The task: find, among 13 crystals of space group Cmmm, a crystal whose maximum zone-centre phonon frequency without LO shift equals 359.4 cm⁻¹ to within 30.0 cm⁻¹. PET-OMAD-S calculations in UPET handle one candidate at a time.

The table below lists the known mean atomic mass of each candidate.

```
candidate  mean atomic mass (u)
CrW2O9                    46.97
SnSiO4                    35.13
Al3Pt5                   132.04
Si3SnO8                   27.58
AuRh3                    126.43
VGaO4                     30.78
Ta3WSe8                  113.20
VW3                      150.62
TiNb5N6                   49.70
Au7Pd                    185.65
TaWAs4                   110.75
AlWS4                     56.51
CsAsCl4                   58.27
```

Among crystals of space group Cmmm, a higher mean atomic mass mostly goes with a lower maximum zone-centre phonon frequency without LO shift, according to earlier results. This guides our choice of candidates. First we compute VW3 and find a maximum zone-centre phonon frequency without LO shift of 272.2 cm⁻¹. The result falls short of the target. Next comes Al3Pt5, whose mean atomic mass is lower at 132.04 u, and it yields 366.1 cm⁻¹. The result satisfies the target 359.4 cm⁻¹, so the search ends here. It takes two runs.